We search 11 crystals of space group Cm that contain phosphorus for an effective hole mass of 0.131 mₑ. The tolerance is 0.006 mₑ. Candidates are calculated one after the other with LDA in CP2K. Structural relaxation was done separately, with PBEsol.

Known values of minimum direct gap from earlier calculations:

```
candidate	minimum direct gap (eV)
AlGa2AsP2	1.515
Al2GaInP4	1.558
Al5InAs3P3	1.651
AlIn2P3	1.159
Ga4InAs2P3	0.598
B3PN2	1.698
Al6As5P	1.759
Ga5SbAs2P2	0.338
Ga3InAsP3	0.765
Al3In3As5P	0.614
ScGa2In3P6	0.822
```

In earlier results for crystals of space group Cm that contain phosphorus, a larger effective hole mass mostly comes with a larger minimum direct gap. Candidates are chosen with this in mind.

First, Ga4InAs2P3: the effective hole mass is 0.115 mₑ.

Below the target, the search moves to a larger minimum direct gap and takes Al3In3As5P (0.614 eV). This gives 0.116 mₑ.

Since the value is too low, we try Ga3InAsP3. Its minimum direct gap of 0.765 eV is larger. The result is 0.130 mₑ.

This crystal matches the target of 0.131 mₑ. No further candidates are needed.